Here we look for a crystal with a density of states near the Fermi level of 0.370 states/eV per atom, within 0.010 states/eV per atom, among 10 crystals of three elements. One candidate at a time is calculated with r2SCAN using VASP. As a preparation step, all crystal structures were relaxed with r2SCAN+D3(BJ). The mean atomic mass of each candidate is already known, as listed in the table below.

| candidate | mean atomic mass (u) |
|---|---|
| TaPtTe4 (P2/m) | 147.7 |
| NbBrN (Pmn2_1) | 62.3 |
| NbSnS4 (P3m1) | 56.6 |
| Sn2TeSe3 (P3m1) | 100.3 |
| B2SbN (Cmm2) | 39.3 |
| HgGeF6 (P4/mmm) | 48.4 |
| SnTeS (P3m1) | 92.8 |
| ReWS4 (P-6m2) | 83.0 |
| HfTaSe4 (P-3m1) | 112.6 |
| PtWS4 (P-6m2) | 84.5 |

For crystals of three elements, earlier results show a common pattern: when the mean atomic mass is higher, the density of states near the Fermi level is mostly higher as well. Let's use that to pick candidates. Starting with HgGeF6, the calculation yields 0.104 states/eV per atom. That falls short, so the next candidate is Sn2TeSe3, with a higher mean atomic mass of 100.3 u. Its result is 0.490 states/eV per atom. From the last two results, a linear estimate points to a mean atomic mass of roughly 84.2 u. We try PtWS4, whose mean atomic mass of 84.5 u is nearest, and obtain 0.436 states/eV per atom. Using a straight line through the two latest results, the estimate is a mean atomic mass of about 65.2 u. Of the candidates left, NbBrN (62.3 u) is closest, and its result is 0.420 states/eV per atom. That is too high, so next is a crystal with a lower mean atomic mass: NbSnS4, at 56.6 u. It gives 0.373 states/eV per atom. This is the crystal we were looking for, so the search is finished.